### Selection from crystals that contain indium by minimum direct gap

Calculations with LDA in Quantum ESPRESSO were used to find, among 11 crystals that contain indium, one whose minimum direct gap is 1.332 eV, within 0.050 eV. One candidate was calculated at a time.

The table below gives the mean nearest-neighbour distance for each candidate, as obtained in earlier calculations.

```json
[
  {"candidate": "Ga2InP3", "structure": "I-4m2", "mean nearest-neighbour distance (Å)": 2.37},
  {"candidate": "LiInO2", "structure": "P6_3/mmc", "mean nearest-neighbour distance (Å)": 1.85},
  {"candidate": "AlIn2N3", "structure": "P-3m1", "mean nearest-neighbour distance (Å)": 2.18},
  {"candidate": "Li5InTeN2", "structure": "P4/mmm", "mean nearest-neighbour distance (Å)": 2.11},
  {"candidate": "InBO3", "structure": "R-3c", "mean nearest-neighbour distance (Å)": 1.53},
  {"candidate": "Sc2AlIn3N6", "structure": "P31m", "mean nearest-neighbour distance (Å)": 2.00},
  {"candidate": "ScAlIn2N4", "structure": "Cmmm", "mean nearest-neighbour distance (Å)": 2.16},
  {"candidate": "Al3InAs4", "structure": "R3m", "mean nearest-neighbour distance (Å)": 2.45},
  {"candidate": "InP", "structure": "P4_2/mnm", "mean nearest-neighbour distance (Å)": 2.50},
  {"candidate": "Ga2InN3", "structure": "P3m1", "mean nearest-neighbour distance (Å)": 1.95},
  {"candidate": "Ga3InP4", "structure": "P-4m2", "mean nearest-neighbour distance (Å)": 2.36}
]
```

Among crystals that contain indium, earlier results indicate that the minimum direct gap is mostly smaller where the mean nearest-neighbour distance is larger. This served as a guide in the search.

First, InBO3 was calculated, with a result of 3.622 eV.

To bring the result down, Ga3InP4 was taken next, as its mean nearest-neighbour distance of 2.36 Å is larger. It gave 1.327 eV.

With this value the target of 1.332 eV is reached within the tolerance, and this crystal was taken as the answer after two runs.